Which value of the biaxial strain in the (0001) plane brings ZnO (wurtzite) to the wanted density

I wanted to find the biaxial strain in the (0001) plane at which ZnO (wurtzite) has a density of 5.827 g/cm³ (tolerance 0.007 g/cm³), so I ran LAMMPS with Tersoff at several settings. I can't choose the setting freely. The runs can be done at -2.4, -1.6, -0.8 and 0 % and at no other values.

Starting at -0.8 %, I got a value of 5.777 g/cm³.

The last result was too low, and since stretching a crystal usually lowers its density, -1.6 % was the sensible next setting. That run gave 5.827 g/cm³.

That falls within the tolerance, so I did not need further runs. It took two runs in all.